You wanted to know at which biaxial strain in its plane SrBi2O4 (single layer) has an effective hole mass of 2.609 mₑ, to within 0.030 mₑ. I ran PBE in GPAW 26.7.0 at several settings to find out. Keep in mind that the calculations can only be done at -0.75, 0, +0.75 and +1.5 %.

I started at -0.75 %, which gave 2.274 mₑ. Because the starting run was at the edge of the settings and fell short, the candidates narrowed to one side. Running +0.75 % gave 2.627 mₑ.

That was close enough, so the search ended after two runs. Exactly 2.609 mₑ should lie at about +0.674 %, interpolating between the runs.